We want a crystal with an elastic constant C11 of 578.8 GPa, within 10.0 GPa, from a list of 8 crystals of space group P4/mmm that contain tungsten. Method: MACE-MPA-0, program: MACE, one candidate per run.

Below is the formation energy per candidate, as found in earlier calculations.

```
candidate  formation energy (eV/atom)
Co3Pt2W5                       -0.048
TiTaW2                         -0.010
TaWSi2                          0.284
TaWC2                          -0.199
TaIr2W                         -0.434
NbW3C4                          0.044
TaW2Mo                         -0.078
TaWGe2                          0.476
```

Earlier work on crystals of space group P4/mmm that contain tungsten suggests a rule of thumb: where the formation energy is higher, the elastic constant C11 is mostly lower. We follow it here.

The first run is TiTaW2, giving 286.1 GPa.

That falls short. Trying a lower formation energy with TaIr2W (-0.434 eV/atom) gives 582.0 GPa.

That matches 578.8 GPa within the tolerance, so this is our crystal.